Calculations with PBEsol in GPAW were used to find at which biaxial strain in the (001) plane the density of ZrCo2Si2 (I4/mmm) came to 6.846 g/cm³, within 0.020 g/cm³. Only -2, -1, 0, +1 and +2 % were available as settings for the runs.

The starting point was -1 %, where the value came out as 6.752 g/cm³. At this point the result was too low. It is known that stretching a crystal usually lowers its density, so the search moved to -2 %. This gave 6.839 g/cm³. Since this lay within the tolerance, the search was complete.